The goal is a substitution energy of 2.6 eV, with a tolerance of 0.2 eV, among 13 point defects in crystals that contain phosphorus. We work through them one by one with PBEsol calculations in VASP 6.6.1.

Earlier calculations give us the distance to the site's neighbours for each candidate. They are collected here:

| candidate | crystal structure | defect | mean distance to neighbours (Å) |
|---|---|---|---|
| Ga2AsP | P-4m2 | C-doped, cell of 32 atoms | 2.02 |
| Cu3PTe4 | I-42m | Hg-doped, cell of 32 atoms | 2.81 |
| AlInSbP | Pmm2 | Si-doped, cell of 32 atoms | 2.51 |
| ZnPdP4 | Pc | Au-doped, cell of 24 atoms | 2.59 |
| AlPO4 | I-4 | Si-doped, cell of 30 atoms | 1.64 |
| Na2CuP | Cmcm | C-doped, cell of 32 atoms | 1.88 |
| AlGa5As4P2 | Pmm2 | Si-doped, cell of 24 atoms | 2.34 |
| AlP | zinc blende | Pb-doped, cell of 32 atoms | 2.65 |
| B6AsP2N3 | Cm | Ge-doped, cell of 24 atoms | 1.98 |
| GaBP2 | P3m1 | Zn-doped, cell of 36 atoms | 2.25 |
| Sn4P3 | R-3m | Cl-doped, cell of 28 atoms | 2.96 |
| LiZnPS4 | I-4 | Sn-doped, cell of 35 atoms | 2.39 |
| GaSbP6 | R3m | Pb-doped, +2% biaxial strain in the (0001) plane, cell of 32 atoms | 2.93 |

We can lean on what is known for point defects in crystals that contain phosphorus. There, those with a larger distance to the site's neighbours have mostly shown a lower substitution energy, and this guides the choice. Let's begin with Si-doped AlInSbP. Its substitution energy is 1.3 eV. The value is below the target, so we move to Zn-doped GaBP2, with its smaller distance to the site's neighbours of 2.25 Å. It gives 0.2 eV. The rule of thumb doesn't hold for Zn-doped GaBP2: the result got further from the target, so other things matter besides the distance to the site's neighbours. We're under the target, so the next candidate should have a smaller distance to the site's neighbours. Si-doped AlPO4 has 1.64 Å, and it comes out at 4.5 eV. If we draw a straight line through the last two points, the target sits at a distance to the site's neighbours near 1.91 Å. The closest remaining candidate is C-doped Na2CuP, at 1.88 Å, which gives 4.3 eV. Since that's too high, we look for a larger distance to the site's neighbours. For C-doped Ga2AsP the distance to the site's neighbours is 2.02 Å, and the result is 2.5 eV. This is close enough to the target of 2.6 eV, so the search can stop with this crystal.